Screening films that contain zinc by work function

This entry follows a search among 8 films that contain zinc for a work function of 4.17 eV, to within 0.05 eV. Each candidate was calculated in turn with PBEsol in the unnamed plane-wave code. Earlier calculations give the following values of mean nearest-neighbour distance for the candidates.

| candidate | crystal structure | film | mean nearest-neighbour distance (Å) |
|---|---|---|---|
| Mn2ZnO6(11-20) | P-31m | 9.6 Å | 1.79 |
| Zn2Al7(10-10) | P-31m | 12.7 Å | 2.74 |
| MgZnO2(100) | Cmmm | 3.9 Å | 1.91 |
| Zn2Ag(10-10) | P6_3/mmc | 8.8 Å | 2.56 |
| Zn2AgRu(100) | – | 7 Å, Ag at the surface | 2.58 |
| Zn2Co3Pt15(111) | – | 11 Å, Zn at the surface | 2.67 |
| Zn2NiPt(110) | Pmmm | 8.6 Å | 2.51 |
| Zn3Ga3CuAu2(10-10) | – | 12 Å, Cu at the surface | 2.55 |

For films that contain zinc, previous calculations suggest a simple rule: where the mean nearest-neighbour distance is larger, the work function is mostly smaller. The next candidate is picked accordingly.

The first candidate is Zn2AgRu(100), whose work function comes out at 4.59 eV.

That is too high, so a crystal with a larger mean nearest-neighbour distance comes next: Zn2Al7(10-10), with a mean nearest-neighbour distance of 2.74 Å. It gives 4.17 eV.

That matches the target of 4.17 eV, and the search ends with this crystal.